At which strain along [0001] under uniaxial stress does the band gap of ScInN2 (R-3m) reach 2.952 eV, give or take 0.005 eV? Calculations with HSE03 in the unnamed plane-wave code can answer that. The structures themselves were not relaxed in these calculations. That step had been done earlier with PBEsol. Results can be obtained for -2.25, -1.5, -0.75 and 0 % and nothing in between.

At 0 %, the first calculation comes out at 2.902 eV. The opening run sat at one end of the range of settings, and its value was too low. With only one direction left to explore, we move to −1.5 %, which produces 2.996 eV. A straight line through the last two runs reaches the target at about −0.80 %. The nearest available setting is −0.75 %, which gives 2.955 eV. With this result inside the tolerance, the search is complete after three runs.

The table below lists every run described above, in the order in which they were made.

| strain (%) | band gap (eV) |
|---|---|
| 0 | 2.902 |
| −1.5 | 2.996 |
| −0.75 | 2.955 |